Among 15 crystals of space group Pnma, a crystal is sought whose volume per atom equals 6.39 Å³, within 0.80 Å³. Each candidate is calculated in turn with PBE in VASP.

Each candidate's mean atomic mass, known beforehand, is given in the following table.

| candidate | mean atomic mass (u) |
|---|---|
| WP | 107 |
| CsGaH4 | 34 |
| In | 115 |
| ZrBiBr | 127 |
| Co2Si | 49 |
| BeH | 5 |
| Si2N | 23 |
| HfSi | 103 |
| PrScO3 | 47 |
| Be2Se | 32 |
| Sb | 122 |
| Cl | 35 |
| RhSi | 65 |
| PN | 22 |
| GeS | 52 |

Earlier results for crystals of space group Pnma show that those with a higher mean atomic mass mostly have a larger volume per atom, and this guides the choice.

The search starts with Co2Si, whose volume per atom is found to be 10.60 Å³.

Since the result exceeds the target, the next candidate is Si2N, with a lower mean atomic mass of 23 u. Its result is 13.96 Å³.

Contrary to the rule of thumb, Si2N gives a value further from the target, which shows that the mean atomic mass is not the only factor. Further candidates are calculated. Because the last result is too high, BeH is chosen next for its lower mean atomic mass, 5 u. It yields 6.79 Å³.

The result matches the target of 6.39 Å³ within the tolerance, so this is the crystal that was looked for.